Here the question is which crystal among 10 crystals that contain sulfur reaches a net spin moment per atom of 2.0 μB, within 0.1 μB. We calculate the net spin moment per atom candidate by candidate with PBE+U in VASP.

For every candidate the volume per atom is known from earlier calculations, and the table below summarises these values.

| candidate | structure | volume per atom (Å³) |
|---|---|---|
| EuY2S4 | I-42d | 21.9 |
| K2FeS2O6 | C2/m | 14.6 |
| Gd3CrBeS7 | P6_3 | 20.5 |
| LiFeS2O8 | P2_1 | 11.8 |
| Mn2S3O9 | P6_3/m | 15.6 |
| Eu4SiGeS8 | Pmc2_1 | 25.1 |
| EuBi2S4 | Pnma | 26.5 |
| Sr2VSO6 | P-1 | 11.8 |
| K3GdAs2S8 | C2/c | 29.4 |
| Eu2In2S3O2 | C2/m | 21.3 |

Among crystals that contain sulfur, earlier results show that the net spin moment per atom is mostly larger when the volume per atom is larger, which gives us a sensible order in which to test the candidates.

1. We start with Eu2In2S3O2, whose net spin moment per atom comes out as 1.6 μB.
2. Because the value is below the target, we look for a larger volume per atom and take Eu4SiGeS8 (25.1 Å³). Its result is 2.0 μB.

With this result the search is over, because this crystal is the one being sought.